**Matching a target shear modulus within a set of crystals of two elements**

Among 15 crystals of two elements, one with a shear modulus of 148.97 GPa ± 5.00 GPa is sought. Each candidate is calculated in turn, using optB86b-vdW in VASP 6.6.1. The table below lists the volume per atom of every candidate, taken from earlier calculations.

| candidate | structure | volume per atom (Å³) |
|---|---|---|
| WS2 | P6_3/mmc | 17.99 |
| ZnO | wurtzite | 12.10 |
| WTe2 | P6_3/mmc | 25.45 |
| LiAl | Fd-3m | 16.06 |
| ScAl3 | Cu3Au type | 17.11 |
| FeNi3 | Cu3Au type | 10.83 |
| ScSi3 | Cu3Au type | 15.55 |
| ScN | zinc blende | 14.43 |
| ScGa3 | Cu3Au type | 17.02 |
| LiZn | Fd-3m | 14.38 |
| ThSn3 | Cu3Au type | 26.43 |
| ThBi | NiAs type | 34.50 |
| SiC | zinc blende | 10.46 |
| LiGa | Fd-3m | 14.98 |
| CrN | I4/mmm | 8.71 |

The choice relies on earlier results for crystals of two elements: where the volume per atom is larger, the shear modulus is mostly lower. Starting with LiAl, the calculation gives 34.23 GPa. That is too low. Next comes a crystal with a smaller volume per atom: CrN, at 8.71 Å³. It gives 146.35 GPa. This crystal matches the target of 148.97 GPa. The search ends after two runs.